Which of these 10 crystals that contain aluminium reaches a minimum direct gap of 1.593 eV (within 0.100 eV)? We check one candidate after another with LDA calculations in Elk. We relaxed the structures with r2SCAN first and then ran the calculations on them. The mean atomic mass is already known for every candidate, as listed below.

| candidate | mean atomic mass (u) |
|---|---|
| AlAgSe2 (I-42d) | 73.20 |
| Al3AsP2 (Imm2) | 36.30 |
| GaAlN2 (P3m1) | 31.18 |
| ScAlN2 (P4/mmm) | 24.99 |
| AlBN2 (R3m) | 16.45 |
| AlN (wurtzite) | 20.49 |
| AlCuSe2 (P6_3/mmc) | 62.12 |
| AlInSbP (Pmm2) | 73.63 |
| NbAlO4 (P-4m2) | 30.65 |
| Al2Ga2As3P (P-4m2) | 56.14 |

To choose among the candidates, we lean on earlier results for crystals that contain aluminium. In those, a higher mean atomic mass mostly came with a smaller minimum direct gap.

The first candidate is Al2Ga2As3P, and its minimum direct gap comes out as 1.056 eV.

The result is below the target, so we move to a lower mean atomic mass and try Al3AsP2, at 36.30 u. It gives 1.480 eV.

A linear estimate based on the last two results lands at a mean atomic mass of about 31.01 u. The nearest remaining candidate, GaAlN2 (31.18 u), gives 2.898 eV.

The search ends here. From the numbers so far and the rule guiding the search, the crystal we want needs a mean atomic mass somewhere between 31.18 u and 36.30 u. None of the candidates still untested falls in that range, so we are stopping. The best we saw was Al3AsP2, with 1.480 eV.